## Search among crystals that contain caesium for a crystal with a specified Debye temperature

We searched 10 crystals that contain caesium for a crystal whose Debye temperature equals 100.54 K to within 5.00 K, calculating one candidate at a time with PBE in Quantum ESPRESSO 7.5.

Previously calculated values of the volume per atom for the candidates are summarised below.

```
candidate	volume per atom (Å³)
CsRbSnCl6 (F-43m)	32.88
Cs2GeF6 (Fm-3m)	21.62
Cs2Rb2PI (R-3m)	56.13
CsTlBr2 (P-3m1)	44.20
Cs2TiF6 (P-3m1)	19.86
CsRbNa2H4O4 (Cm)	18.62
CsCaCl3 (cubic perovskite)	32.58
CsSrF3 (cubic perovskite)	22.40
CsTlI2 (P-3m1)	52.33
CsSrCl3 (Cmcm)	35.64
```

For crystals that contain caesium, previous results indicated that a larger volume per atom was mostly accompanied by a lower Debye temperature. This trend was used to choose the next candidate. The initial candidate, CsSrCl3, gave a Debye temperature of 158.97 K. The next candidate, CsTlBr2, was chosen for its larger volume per atom of 44.20 Å³, because the previous value was too high. It gave 100.93 K. This crystal was therefore the one sought, and the search ended.